Number of layers and the energy above the bulk of PtTeS (P6_3mc)

Calculations with PBE+D3(BJ) in VASP are used to determine the number of layers at which PtTeS (P6_3mc) has an energy above the bulk of 1.05 J/m², within 0.01 J/m². Calculations are available only at 1, 2, 3 and 5 layers, so the question can be answered only for these settings.

The first run, at 3 layers, gives 1.01 J/m².

Because the value falls short of the target and one run gives no direction, the next calculation is made at 1 layer, with the result 1.11 J/m².

The target lies between the results at 1 layer and 3 layers, so the next run is made at 2 layers, between the two. It gives 1.05 J/m².

The result is close enough to the target value of 1.05 J/m², so the search ends after three runs.

The runs described above are listed below in the order in which they were carried out.

\begin{tabular}{lr}
\hline
layers & energy above the bulk (J/m²) \\
\hline
3 & 1.01 \\
1 & 1.11 \\
2 & 1.05 \\
\hline
\end{tabular}